Finding a crystal with a chosen Young's modulus among crystals of four elements

This search covers 9 crystals of four elements. The goal is a Young's modulus of 59.58 GPa, within 3.00 GPa. Candidates are calculated one at a time with MACE-MPA-0 in MACE. The table below lists the volume per atom of each candidate from earlier calculations.

| candidate | volume per atom (Å³) |
|---|---|
| Co2Ni2RuSi10 (R3m) | 13.54 |
| Ti4AlInN2 (P-6m2) | 13.88 |
| In2SiGeO7 (C2/m) | 12.95 |
| Li2NbCr3O8 (R-3m) | 11.04 |
| GdYH2O4 (Pm) | 11.65 |
| CoNi2AuGe4 (Pm) | 14.83 |
| Lu3YZr4Hf8 (P-6m2) | 24.23 |
| PbSbAsO6 (P312) | 14.27 |
| AlIn3Sb2As2 (Cmm2) | 31.14 |

Earlier results for crystals of four elements show a trend. Those with a larger volume per atom mostly have a lower Young's modulus. We use this to choose the next candidate.

The first calculation is for CoNi2AuGe4. It gives 111.72 GPa. We are above the target. Next is Lu3YZr4Hf8, with a larger volume per atom of 24.23 Å³. Its result is 102.06 GPa. The result is above the target. The next candidate should have a larger volume per atom. We take AlIn3Sb2As2, whose volume per atom is 31.14 Å³. It gives 53.01 GPa. Look at the range of volume per atom that the search points to. It runs from 24.23 Å³ to 31.14 Å³. This range follows from the results so far and from the rule that guided the search. None of the remaining candidates lies in it. Of all crystals tried in the three runs, AlIn3Sb2As2 came nearest, at 53.01 GPa. So the search ends without finding the wanted crystal.